For RhRu (C2) we search for the biaxial strain in the (010) plane that gives a volume per atom of 13.411 Å³ within 0.020 Å³. Each run is a PET-OMAD-S calculation in UPET. Calculations can be done at -1, -0.5, 0, +0.5 and +1 %, and at no other setting.

Our first setting is 0 %. It gives 13.373 Å³. The value so far is too low. Since stretching a crystal usually gives it more volume, the next setting to try is +0.5 %, which gives 13.461 Å³. Between the neighbouring settings 0 % and +0.5 % the result passes through 13.411 Å³, but neither run lands within the tolerance. The nearest is 0 % with 13.373 Å³. A straight line between the two results puts the crossing at about +0.22 %. No setting is found.